### Setting the biaxial strain in the (010) plane for a target mean nearest-neighbour distance in Ni6Pd (Immm)

Which biaxial strain in the (010) plane brings the mean nearest-neighbour distance of Ni6Pd (Immm) to 2.480 Å, give or take 0.002 Å? Runs with PET-OMat-S in UPET settle it. The available runs cover -0.8, 0, +0.8 and +1.6 % and nothing in between.

We start at 0 % and obtain 2.464 Å. So far the result is too low, and stretching a crystal usually moves its atoms apart. That points the search toward +1.6 %, where the value becomes 2.490 Å. Drawing a straight line through the last two points puts the target near +0.98 %. The closest setting we can use is +0.8 %, and it yields 2.479 Å. With the target reached within the tolerance, no further runs are needed. In total the search took three runs.